For ZnCd2Te2Se (Imm2), we search for the biaxial strain in the (100) plane that yields a minimum direct gap of 0.695 eV within 0.020 eV, running r2SCAN calculations in VASP. Only the settings 0, +1, +2 and +3 % enter the calculations, so the answer must come from among them.

The search starts at 0 %, where the result is 1.049 eV. With the first run at the edge of the range and its value too high, every remaining candidate lies on one side. The search turns to +1 % and obtains 0.931 eV. From the last two runs, a linear estimate gives about +3.0 %. The nearest setting we can use is +3 %, which yields 0.687 eV. This is within the tolerance of the target value, so the search ends.

The table below lists every run described above, in the order in which it was made.

| strain (%) | minimum direct gap (eV) |
|---|---|
| 0 | 1.049 |
| 1 | 0.931 |
| 3 | 0.687 |